The question addressed is which of 10 crystals that contain germanium has a maximum zone-centre phonon frequency without LO shift of 319 cm⁻¹, within 20 cm⁻¹. The maximum zone-centre phonon frequency without LO shift is calculated one candidate at a time with PET-OMat-S in UPET. The table below lists the known mean atomic mass of each candidate.

| candidate | mean atomic mass (u) |
|---|---|
| Si5GeSn2 (R3m) | 56.31 |
| Si5Ge2C3 (I-4m2) | 32.17 |
| Si3GeSnC3 (Pm) | 38.95 |
| Ru3Mo3SiGe2 (P-6) | 84.93 |
| TaGeC2 (P3m1) | 69.40 |
| Mn2HgGe (Pmmm) | 95.77 |
| Ge12SnC3 (Pm) | 64.14 |
| CuAuGe2 (Pmn2_1) | 101.44 |
| GeSnC3 (R3m) | 45.47 |
| Ni3PtGe4 (Pm) | 82.71 |

For crystals that contain germanium, it is known from earlier results that a higher mean atomic mass mostly goes with a lower maximum zone-centre phonon frequency without LO shift. Candidates are chosen with this in mind.

A first calculation was made for Si5Ge2C3, giving 691 cm⁻¹. That is too high, so the next candidate should have a higher mean atomic mass: Ge12SnC3, with a mean atomic mass of 64.14 u. It gives 602 cm⁻¹. The last result lies above the target, which points to a crystal with a higher mean atomic mass. Ru3Mo3SiGe2, at 84.93 u, produces 400 cm⁻¹. From a straight line through the last two points, the target is expected at a mean atomic mass of about 93.27 u. The run was made for Mn2HgGe, whose mean atomic mass of 95.77 u is closest, giving 219 cm⁻¹. The search has been concluded without a match. On the basis of the results obtained so far and the rule used to guide the search, the wanted crystal is expected to have a mean atomic mass between 84.93 u and 95.77 u, but none of the untried candidates falls in that range. The closest result, 400 cm⁻¹, was obtained for Ru3Mo3SiGe2.